Search over pressure for a wanted mean nearest-neighbour distance of SnGeSiC (Cm)

For SnGeSiC (Cm), the pressure was sought at which the mean nearest-neighbour distance equalled 2.064 Å to within 0.002 Å. The runs used PET-MAD-S 1.6 in UPET 0.3.1. Calculations could be carried out only at 0, 5, 10 and 20 GPa.

Starting at 10 GPa, the calculated value was 2.055 Å. The current value was too low, and pressure usually brings the atoms closer together. Accordingly, 0 GPa was chosen as the next setting. Its run gave 2.084 Å. A linear estimate from the last two runs put the target at about 6.9 GPa, so the next run was made at the nearest available setting, 5 GPa. It gave 2.064 Å. This value was accepted as within the tolerance, which ended the search.